**Looking through crystals of space group R-3m that contain platinum for a crystal with a given net spin moment per atom**

Among 9 crystals of space group R-3m that contain platinum, we look for a net spin moment per atom of 0.87 μB, give or take 0.04 μB. The candidates are calculated one after another using PBEsol in the unnamed plane-wave code.

Here is the density of states near the Fermi level of each candidate, as found in earlier calculations.

| candidate | DOS within 0.2 eV of the Fermi level (states/eV per atom) |
|---|---|
| FeCo2Pt4 | 0.965 |
| Ni6Pt | 1.639 |
| CoPd6Pt | 1.387 |
| FeNi2Pt2 | 1.135 |
| Fe6CoPt | 0.660 |
| CoNi6Pt | 1.584 |
| Fe2Ni2Pt | 0.829 |
| CoPt | 1.019 |
| NiPt | 1.460 |

In earlier results for crystals of space group R-3m that contain platinum, density of states near the Fermi level and net spin moment per atom mostly move in opposite directions: a higher density of states near the Fermi level tends to mean a smaller net spin moment per atom.

1. Our first calculation is for FeCo2Pt4, and it gives a net spin moment per atom of 1.13 μB.
2. Too high. We move to CoPt, whose density of states near the Fermi level is higher at 1.019 states/eV per atom, and get 1.06 μB.
3. That is too high, so the next candidate should have a higher density of states near the Fermi level: FeNi2Pt2, with 1.135 states/eV per atom. It gives 0.88 μB.

That meets the target of 0.87 μB, and this crystal is the one we were after.